The transverse strain of AlNi (CsCl type) is to be brought to -0.26 %, within 0.05 %, by choosing the strain along [110] under uniaxial stress. revTPSS calculations in VASP are used. The possible settings are -2, -1, +1 and +2 %. Values between them were not calculated.

The first run, at -1 %, gives 0.25 %. So far the value was too high. The search moved to +2 % because a crystal that is stretched in one direction usually shrinks across it. This run gave -0.46 %. The last two runs define a straight line. It meets the target at about +1.2 %. The next run is at +1 %, the nearest setting. The result is -0.23 %. This is within the tolerance, and the search ended.